Screening crystals of space group P-4m2 that contain nitrogen for a target c-axis lattice thermal conductivity at 300 K

The aim is to identify which of 10 crystals of space group P-4m2 that contain nitrogen has a c-axis lattice thermal conductivity at 300 K of 37.64 W/(m K), within 2.00 W/(m K). The c-axis lattice thermal conductivity at 300 K is calculated for one candidate at a time, using PBEsol in VASP.

The table below gives the known mean atomic mass of every candidate.

```
candidate,mean atomic mass (u)
Al3GaAs2N2,41.07
ScGa5N6,39.80
ScAl5N6,21.99
ScAl2Ga3N6,32.68
B2PN,16.65
YInN2,57.94
ScAlGa2N4,33.43
Al2Ga3InN6,38.50
YScN2,40.47
GaAl3N4,25.84
```

Among crystals of space group P-4m2 that contain nitrogen, a higher mean atomic mass has mostly been found together with a lower c-axis lattice thermal conductivity at 300 K in earlier results, and the search is directed accordingly.

The search begins with ScAl5N6. Its c-axis lattice thermal conductivity at 300 K is calculated to be 42.00 W/(m K).

The value lies above the target. The search therefore moves to GaAl3N4, whose mean atomic mass of 25.84 u is higher, and obtains 68.04 W/(m K).

For GaAl3N4, the value departs from the target rather than approaching it. This indicates that other factors besides the mean atomic mass play a role. The search goes on. As the result is too high, a candidate with a higher mean atomic mass is taken next. For Al2Ga3InN6 (38.50 u), the calculation gives 35.98 W/(m K).

This is the crystal that was sought, and the search concludes here.